The question was which of 12 crystals that contain lithium had a longitudinal speed of sound of 6.269 km/s, within 0.100 km/s. I calculated the longitudinal speed of sound for one candidate at a time with PBE in VASP 6.6.1.

For every candidate the mean atomic mass was already available, as listed below.

| candidate | structure | mean atomic mass (u) |
|---|---|---|
| LiRuN | P6_3mc | 40.7 |
| Li4FeF7 | F-43m | 18.0 |
| Li2Y2MgSn | P-6m2 | 55.8 |
| Li3AlGa2O6 | P31m | 23.6 |
| Li3Bi | P6_3/mmc | 57.4 |
| Li2Te | antifluorite | 47.2 |
| NaLi6BiO6 | R-3m | 26.4 |
| LiAlC | P6_3/mmc | 15.3 |
| KLi2AgF4 | I-4 | 29.6 |
| Li2Ag2SO | Immm | 46.3 |
| LiTlF4 | R-3m | 47.9 |
| Li2TlPb | Heusler | 106.4 |

For crystals that contain lithium, a higher mean atomic mass had mostly gone with a lower longitudinal speed of sound in earlier results. I chose candidates with that in mind.

The search began with LiTlF4, for which I got 3.584 km/s. Too low, so I moved to a lower mean atomic mass and tried LiAlC, whose mean atomic mass is 15.3 u. The result was 8.059 km/s. A straight line through the last two results put the target at a mean atomic mass of about 28.3 u. Of the crystals left, KLi2AgF4 came nearest (29.6 u), and it gave 3.885 km/s. The last two points, on a straight line, pointed to a mean atomic mass of about 21.4 u. Among the remaining crystals, Li3AlGa2O6 with 23.6 u was closest. It gave 6.298 km/s. That was within the tolerance of the target, so this crystal was the one I was looking for.